We want to find the pressure at which Cd2TeSe (P3m1) has a mean nearest-neighbour distance of 2.6114 Å, give or take 0.0100 Å. To find it, we run r2SCAN calculations in GPAW. The available settings are limited to 0, 2, 4 and 8 GPa.

The first run, at 0 GPa, gives 2.7002 Å. Our current value is too high, and pressure usually brings the atoms closer together. The search therefore moves to 4 GPa, which gives 2.6360 Å.

The change helped but fell short, so we continue in the same direction to 8 GPa, which yields 2.5879 Å. Between the neighbouring settings 4 GPa and 8 GPa, the results bracket the target of 2.6114 Å, but neither lies within the tolerance. So no available setting works here. The nearest is 8 GPa, giving 2.5879 Å, and a straight line between the two results suggests the target would be met at about 6.0 GPa.